Using vdW-DF in SIESTA, we calculate the density of 10 crystals of space group I4/mmm one after another until one reaches 6.58 g/cm³ within 0.20 g/cm³. We list the known mean atomic mass of all candidates below.

\begin{tabular}{lr}
\hline
candidate & mean atomic mass (u) \\
\hline
Ba2PbO4 & 77.98 \\
Ba2ZrO4 & 61.41 \\
Hf4NbN5 & 87.69 \\
TaAl3 & 65.47 \\
Zr2N2O & 45.29 \\
Ti2VN3 & 31.45 \\
Ba2TiO4 & 55.22 \\
Ba2HfO4 & 73.88 \\
ZrPb2O4 & 81.37 \\
Ca2ZrO4 & 33.63 \\
\hline
\end{tabular}

For crystals of space group I4/mmm, earlier results link a higher mean atomic mass to a higher density in most cases, which directs the search. Starting with ZrPb2O4, we find a density of 8.13 g/cm³. To bring the value down, we select TaAl3, whose mean atomic mass of 65.47 u is lower, and obtain 6.64 g/cm³. The result identifies this crystal as the one sought.